This page records a search among 8 crystals of two elements for a density of 3.7 g/cm³ (tolerance 0.3 g/cm³). Each candidate was calculated individually with PBEsol+rVV10 as implemented in VASP 6.6.1.

The known mean atomic masses of the candidates are as follows.

| candidate | mean atomic mass (u) |
|---|---|
| ZnS (wurtzite) | 48.7 |
| Ni2Si (P6_3/mmc) | 48.5 |
| BN (R3m) | 12.4 |
| InPd (CsCl type) | 110.6 |
| BN (zinc blende) | 12.4 |
| NiO (rock salt) | 37.3 |
| TaN (NiAs type) | 97.5 |
| Mg3Sb2 (P-3m1) | 63.3 |

Earlier results for crystals of two elements show that those with a higher mean atomic mass mostly have a higher density. This tendency guides the choice of the next candidate. For Ni2Si, the first candidate, the calculated density is 7.6 g/cm³. The value lies above the target. BN (zinc blende), whose mean atomic mass is lower at 12.4 u, is therefore calculated next and gives 3.5 g/cm³. Since the value is within the tolerance, this crystal is identified as the one sought, and no further candidates need to be examined.